This section looks for the pressure that gives TaPb2BiO6 (P4/mmm) a density of 9.84 g/cm³, within 0.04 g/cm³. All runs use CHGNet 0.3.0 in the chgnet package. Calculations are available only at 0, 3, 6 and 12 GPa.

The first run is at 6 GPa. It gives 10.02 g/cm³. A result that is too high calls for a change of setting. The change is chosen because pressure raises the density. 3 GPa is taken next. It yields 9.82 g/cm³. This is within the tolerance. The search ends here. Interpolation between the runs puts exactly 9.84 g/cm³ at about 3.30 GPa.